Which of 11 films with (001) faces reaches an electron affinity of 2.972 eV, within 0.100 eV? We answer this with r2SCAN in GPAW, calculating one candidate at a time. The following table lists the band gap for each candidate, taken from earlier calculations.

| candidate | crystal structure | film | band gap (eV) |
|---|---|---|---|
| InAs(001) | Pa-3 | 11.1 Å | 0.61 |
| SrWO4(001) | I4_1/a | 5.9 Å | 4.93 |
| Al4GeO8(001) | C2/m | 22.8 Å | 2.83 |
| RbF(001) | rock salt | 17.2 Å | 5.70 |
| In2AsP(001) | P2_13 | 11.1 Å | 0.80 |
| ZnS(001) | P4_2/mnm | 11.4 Å | 2.98 |
| CaSe(001) | rock salt | 8.8 Å | 2.75 |
| BaS(001) | rock salt | 12.9 Å | 2.47 |
| Ge(001) | diamond | 5.7 Å, H-capped | 2.28 |
| MgTi2O5(001) | Cmcm | 5.0 Å | 3.21 |
| Ag4WO4(001) | I4/mmm | 7.3 Å | 0.15 |

The search draws on a trend from earlier results: films with (001) faces with a larger band gap mostly have a smaller electron affinity. The search begins with InAs(001), which gives 4.391 eV. Too high, so we choose BaS(001), whose band gap is larger at 2.47 eV. Its result is 1.897 eV. A straight line through the last two results puts the target at a band gap of about 1.67 eV. Among the remaining candidates, Ge(001) comes nearest (2.28 eV), and it gives 3.002 eV. The result falls within the tolerance of the target, so this crystal is the one sought, found after three runs.